## SiC (R3m): band gap controlled by shear strain between [0001] and [11-20]

For SiC (R3m), the shear strain between [0001] and [11-20] is sought at which the band gap comes to 1.71 eV (within 0.01 eV). The runs use PBEsol in ABINIT. Runs are possible only at the following settings: 0, +0.75, +1.5 and +2.25 %.

At 0 % the first run gives 1.84 eV. The value from the first run, taken at an end of the range, is too high. This leaves the settings on one side only, and +1.5 % comes next, giving 1.76 eV. A straight line through the last two runs reaches the target at about +2.44 %. The nearest available setting is +2.25 %, which gives 1.71 eV. The target 1.71 eV is met within the tolerance, and the search ends.